# Screening crystals that contain cadmium for a prescribed mean nearest-neighbour distance

We search 12 crystals that contain cadmium for a mean nearest-neighbour distance of 3.084 Å, allowing a tolerance of 0.030 Å. Each candidate is treated individually with VASP at the r2SCAN level. The table below lists the previously known mean atomic mass of each candidate.

| candidate | structure | mean atomic mass (u) |
|---|---|---|
| Zn5CdS6 | P3m1 | 52.64 |
| Cd3PbTe4 | P-43m | 131.85 |
| Cd5Te4Se | I-4m2 | 115.14 |
| Ba2CdS3 | Pnma | 80.54 |
| ZnCd2O3 | C2/m | 56.37 |
| In4CdP4S | R3m | 72.76 |
| MgZn3CdSe5 | R3m | 72.77 |
| GaInCdO4 | R3m | 51.56 |
| Cd2SeS | Pmc2_1 | 83.96 |
| Cd7Ag | Fm-3m | 111.84 |
| MgCd2Te3 | I-4m2 | 105.32 |
| V2CdO6 | Fm-3m | 34.48 |

Earlier results for crystals that contain cadmium show that those with a higher mean atomic mass mostly also have a larger mean nearest-neighbour distance. This tendency guides the choice of candidates. For the first candidate, Zn5CdS6, the calculation yields 2.344 Å. This result is too low, so a crystal with a higher mean atomic mass is chosen next: Cd7Ag, with a mean atomic mass of 111.84 u. It gives 3.089 Å. Its result meets the target of 3.084 Å, so this is the crystal that was looked for.